A crystal of specified density from crystals that contain oxygen

Target: a density of 5.636 g/cm³ within 0.100 g/cm³, among 11 crystals that contain oxygen. Each candidate is calculated in turn with MACE-MPA-0 in MACE.

The table gives the mean atomic mass, already known, for every candidate.

```
candidate      structure  mean atomic mass (u)
NaLiHf4Bi2O12         Pm                    68
GaCd2AgO4          I-42m                    58
InBiO3                Cm                    74
PbSb2O6             R-3m                    61
SiGe3O8             Cmmm                    31
TaInN2O             C2/m                    68
NiWPb2O6           Fm-3m                    75
Ga2O3               Pbcn                    37
MgRh4O8              R3m                    43
GaInO3            I4/mcm                    47
LuYNb2O8              P1                    48
```

Earlier results for crystals that contain oxygen show that a higher mean atomic mass mostly goes with a higher density. This guides the choice among the candidates. The search starts with GaInO3, whose density comes out as 6.857 g/cm³. Too high, hence a lower mean atomic mass. SiGe3O8, at 31 u, gives 5.580 g/cm³. This crystal meets the target 5.636 g/cm³ within the tolerance and ends the search after two runs.